The target was a density of 6.2 g/cm³, with a tolerance of 0.3 g/cm³, and the candidates were 15 crystals that contain niobium. Each run used RPBE in VASP and covered a single candidate.

The table below listed the candidates with their mean atomic mass, which was known before the search began.

| candidate | mean atomic mass (u) |
|---|---|
| NbN (rock salt) | 53.5 |
| Ta3NbN4 (C2) | 86.5 |
| TaNb3N4 (C2) | 64.5 |
| NbO2 (rutile) | 41.6 |
| HfNbC2 (P4/mmm) | 73.9 |
| Ti2NbAl5 (P4/mmm) | 40.4 |
| NbW7 (C2/m) | 172.5 |
| Nb3Mo2CN4 (Amm2) | 53.9 |
| TaNbC2 (P-6m2) | 74.5 |
| NbC (Cmcm) | 52.5 |
| NbN (I4_1md) | 53.5 |
| Ta2NbGe6 (C222) | 99.0 |
| LiNbO3 (R3c) | 29.6 |
| Hf2TiNbN4 (I-4m2) | 69.2 |
| Ti2TaNbAl8Ni4 (Fmm2) | 51.3 |

Among crystals that contain niobium, earlier results showed that the density was mostly higher where the mean atomic mass was higher. The search followed this trend.

We began with TaNb3N4 and obtained 9.7 g/cm³. Being too high, the result led to the choice of LiNbO3, a crystal with a lower mean atomic mass of 29.6 u, which yielded 4.3 g/cm³. A straight line through the last two results put the target at a mean atomic mass of about 41.9 u. Of the remaining candidates, NbO2 came nearest, at 41.6 u, and gave 5.5 g/cm³. According to a straight line through the two latest points, the target corresponded to a mean atomic mass near 48.6 u. We chose Ti2TaNbAl8Ni4, whose mean atomic mass of 51.3 u came closest, and obtained 5.7 g/cm³. Since the value was below the target, the search moved to a higher mean atomic mass with Nb3Mo2CN4, at 53.9 u, which gave 8.3 g/cm³. Since the last result was too high, a candidate with a lower mean atomic mass was taken. For NbC (52.5 u), 6.9 g/cm³ was obtained. The search was closed after six runs. Based on what had been computed and on the rule that steered the choice of candidates, a mean atomic mass between 51.3 u and 52.5 u was expected for the wanted crystal. No untried candidate fell between those bounds. The result nearest to the goal was 5.7 g/cm³, obtained for Ti2TaNbAl8Ni4.